Among 14 crystals that contain molybdenum, we look for a volume per atom of 14.71 Å³, within 0.50 Å³. Calculations with PBE+rVV10L in VASP 6.6.1 handle one candidate at a time. For every candidate, the mean atomic mass is already known:

```
candidate,mean atomic mass (u)
MoTeSe (P-3m1),101
MoN (zinc blende),55
NbMoTe2Se2 (P-6m2),100
NbMo (CsCl type),94
Mo3Si (Pm-3n),79
MoSnTe2Se2 (P-6m2),105
HfMoSe4 (P4/mmm),98
MoS2 (P6_3/mmc),53
WMoTe2Se2 (P3m1),115
WMoN2 (P-3m1),77
TaWMo2Si8 (Cmm2),65
MoC (WC type),54
ZrMo2 (cubic Laves),94
NbWMo2Ge8 (Pmmm),87
```

Past calculations on crystals that contain molybdenum point to a trend. A higher mean atomic mass mostly comes with a larger volume per atom. This guides the choice of candidates.

The search opens with NbMoTe2Se2. Its volume per atom is 23.69 Å³. The result is too high. The next pick is TaWMo2Si8, with a lower mean atomic mass of 65 u. It returns 13.81 Å³. That is too low, so the next candidate should have a higher mean atomic mass. The choice is WMoN2, whose mean atomic mass is 77 u. It gives 10.10 Å³. With WMoN2, the value went the wrong way. The mean atomic mass clearly does not tell the whole story. We continue. Since the value is too low, we choose ZrMo2, with a higher mean atomic mass of 94 u, and obtain 18.22 Å³. Following a straight line through the last two points leads to a mean atomic mass of about 87 u. Among the remaining crystals, NbWMo2Ge8 is closest, at 87 u. It yields 15.64 Å³. Drawing a straight line through the last two results suggests a mean atomic mass of about 84 u. Next is Mo3Si, which comes nearest with 79 u. It returns 14.69 Å³. That makes this crystal the answer. It took six runs to find it.